Which of 15 films with (10-10) faces that contain magnesium has a surface energy of 0.54 J/m², within 0.05 J/m²? We calculate surface energy for one candidate at a time, at the PBE level with VASP 6.6.1. As a starting point, the table below gives the mean nearest-neighbour distance of each candidate from earlier calculations.

```json
[
  {"candidate": "MgS(10-10)", "crystal structure": "P6_3mc", "film": "10.5 Å", "mean nearest-neighbour distance (Å)": 2.378},
  {"candidate": "LiMg2(10-10)", "crystal structure": "R32", "film": "4.7 Å", "mean nearest-neighbour distance (Å)": 2.947},
  {"candidate": "Mg5ZnO6(10-10)", "crystal structure": "P31m", "film": "9.9 Å", "mean nearest-neighbour distance (Å)": 1.950},
  {"candidate": "YMgTl(10-10)", "crystal structure": "P-62m", "film": "19.6 Å", "mean nearest-neighbour distance (Å)": 3.030},
  {"candidate": "Mg4PBr5(10-10)", "crystal structure": "P-62m", "film": "6.8 Å", "mean nearest-neighbour distance (Å)": 2.543},
  {"candidate": "MgCdSe2(10-10)", "crystal structure": "P6_3mc", "film": "11.2 Å", "mean nearest-neighbour distance (Å)": 2.562},
  {"candidate": "MgCd2O3(10-10)", "crystal structure": "P-3m1", "film": "5.6 Å", "mean nearest-neighbour distance (Å)": 2.077},
  {"candidate": "Mg2Zn(10-10)", "crystal structure": "P-62m", "film": "9.3 Å", "mean nearest-neighbour distance (Å)": 2.801},
  {"candidate": "Mg3Te2Se(10-10)", "crystal structure": "P6_3mc", "film": "11.7 Å", "mean nearest-neighbour distance (Å)": 2.664},
  {"candidate": "SrMg2(10-10)", "crystal structure": "P6_3/mmc", "film": "16.8 Å", "mean nearest-neighbour distance (Å)": 3.331},
  {"candidate": "MgNiO2(10-10)", "crystal structure": "R-3m", "film": "5.2 Å", "mean nearest-neighbour distance (Å)": 1.957},
  {"candidate": "Mg5In(10-10)", "crystal structure": "P-62m", "film": "19.2 Å", "mean nearest-neighbour distance (Å)": 3.145},
  {"candidate": "MgZrN2(10-10)", "crystal structure": "R-3m", "film": "4.7 Å", "mean nearest-neighbour distance (Å)": 2.052},
  {"candidate": "MgZn5O6(10-10)", "crystal structure": "P31m", "film": "4.9 Å", "mean nearest-neighbour distance (Å)": 1.916},
  {"candidate": "MgTe(10-10)", "crystal structure": "P6_422", "film": "14.2 Å", "mean nearest-neighbour distance (Å)": 2.785}
]
```

Among films with (10-10) faces that contain magnesium, a larger mean nearest-neighbour distance has mostly gone with a lower surface energy in earlier results. The choice of candidates follows this trend.

1. Starting with YMgTl(10-10) yields 1.12 J/m².
2. Next is SrMg2(10-10), whose mean nearest-neighbour distance of 3.331 Å is larger. Its result is 0.55 J/m².

Matching the target of 0.54 J/m², this crystal is the one sought, found after two runs.